For NaYGe2O6 (P4/mmm), the minimum direct gap should come to 2.76 eV, within 0.05 eV. Calculations with revPBE in SIESTA 5.4.2 determine the pressure needed. Before these calculations, the crystal structures had been relaxed with PBEsol. Calculations are available only at the following settings: 0, 4, 8 and 16 GPa.

Starting at 0 GPa, the run gives 1.86 eV.

The opening run took the outermost setting and fell short of the target. This leaves a single direction open. Moving to 8 GPa gives 2.34 eV.

The last two runs, joined by a straight line, point to about 15.0 GPa. The run at 16 GPa, the nearest setting, gives 2.77 eV.

With this value inside the tolerance, no further runs are needed.